For CoN (zinc blende), we look for the biaxial strain in the (110) plane at which the Fermi velocity comes to 5.016 ×10⁵ m/s within 0.002 ×10⁵ m/s. All runs use r2SCAN and are done in VASP 6.6.1. Runs can be done at -2, -1, 0, +1 and +2 %, but not at any setting in between or beyond.

The search begins at 0 %, with a result of 5.001 ×10⁵ m/s. Since the result is too low and the direction is not yet known, we make a second run at +2 %. The result is 4.900 ×10⁵ m/s. The step made things worse, so the next run is at -2 %, in the opposite direction, and gives 5.023 ×10⁵ m/s. Since the results at -2 % and 0 % bracket the target, we try -1 %, which lies between them, and get 5.017 ×10⁵ m/s. That meets the target of 5.016 ×10⁵ m/s. The search is complete after four runs. For exactly 5.016 ×10⁵ m/s, interpolation between the runs gives a setting of about -0.94 %.